## Finding the pressure that gives ZnS (zinc blende) a chosen volume per atom

The aim here is to find the pressure at which the volume per atom of ZnS (zinc blende) reaches 17.756 Å³, to within 0.040 Å³. This was done with calculations using PET-OMAD-S+D3(BJ) in UPET 0.3.1. It should be said that runs could only be carried out at 0, 1.5, 3 and 4.5 GPa, and no intermediate settings were considered.

I started at 0 GPa, which gives 18.680 Å³. It is known that pressure lowers the volume per atom. As the result up to this point was too high, this pointed towards 1.5 GPa, which gave 18.353 Å³. The last two runs, joined by a straight line, point to about 4.2 GPa. At 4.5 GPa, the closest setting to that, the value is 17.782 Å³. Since this is within the tolerance, the search stopped at this point, having taken three runs.